The goal is a mean nearest-neighbour distance of 2.722 Å for ZnCd4Te5 (Imm2), within 0.001 Å, by adjusting the biaxial strain in the (001) plane. The runs below were done with bond-order in LAMMPS 22 Jul 2025. The set of settings is fixed at -3, -2, -1 and 0 %, and runs outside that set are not possible.

A first run at -2 % comes out at 2.715 Å.

So far the result is too low, and because stretching a crystal usually moves its atoms apart, the search moves to -1 %. That run gives 2.722 Å. That falls within the tolerance around the target, which ends the search.